We want to find the biaxial strain in the (001) plane at which V4Zn5 (I4/mmm) has a density of 7.38 g/cm³, within 0.01 g/cm³. The runs are done with PBEsol in GPAW 26.7.0. Keep in mind that calculations are available only at -1.6, -0.8, 0, +0.8 and +1.6 %, so the answer has to be one of these settings.

The calculation at 0 % comes out at 7.31 g/cm³. So far the result is too low. Recall that stretching a crystal usually lowers its density. Following that, we try −1.6 % next and obtain 7.38 g/cm³. The run at −1.6 % gives 7.38 g/cm³ and meets the target of 7.38 g/cm³, after two runs.